Using ADP in LAMMPS, I searched for the thickness of a film with (111) faces at which Ni (fcc) has a surface energy of 2.002 J/m², within 0.001 J/m². I can only run the calculation at the following settings: 4, 6, 8 and 10 Å.

At 10 Å, the first run gives 2.005 J/m².
The first run was at an extreme setting and gave a value that was too high. Only settings on one side of it remain, so I continued with 8 Å, which gives 2.002 J/m².
This is within the tolerance, so I ended the search here.